We search for the pressure at which the lattice parameter c of Os (hcp) reaches 4.307 Å within 0.001 Å, computing each run with r2SCAN in VASP. The setup permits runs at 0, 2.5, 5 and 7.5 GPa. No intermediate or further settings enter the calculation.

We begin with a run at 0 GPa. It gives 4.321 Å.

The current value is too high. Since pressure usually shortens the lattice parameters, the search moves to 5 GPa, which gives 4.307 Å. With this result inside the tolerance around the target of 4.307 Å, the search concludes after two runs.